Using PBEsol in VASP, we went through 13 crystals of space group R3 one candidate at a time, looking for one with a formation energy of -0.45 eV/atom, within 0.08 eV/atom.

Earlier calculations give the volume per atom for every candidate, as summarised in the following table.

| candidate | volume per atom (Å³) |
|---|---|
| Li2NbPO6 | 9.481 |
| MgZrCdGeO6 | 11.155 |
| In2CdGeO6 | 12.051 |
| In3BiO6 | 13.593 |
| Al9CoNi5 | 13.463 |
| GaFeSb2O6 | 12.448 |
| Ca3Ga3GeSn2H3 | 18.719 |
| ScAl2InSe6 | 22.402 |
| Al4GaBi3O12 | 10.579 |
| MnFeSb2O6 | 11.895 |
| TiZnSb2S6 | 21.138 |
| Sc4Al3GaO12 | 10.211 |
| AlIn2N3 | 13.659 |

Among crystals of space group R3, a larger volume per atom has mostly gone together with a higher formation energy in earlier results. This trend guides which candidate we try next.

Calculating In3BiO6 first, we find a formation energy of -1.54 eV/atom. Since the value is too low, the next candidate should have a larger volume per atom. We chose Ca3Ga3GeSn2H3, with 18.719 Å³, and found -0.45 eV/atom. That result lies within the tolerance, which makes this crystal the one sought. The search took two runs in total.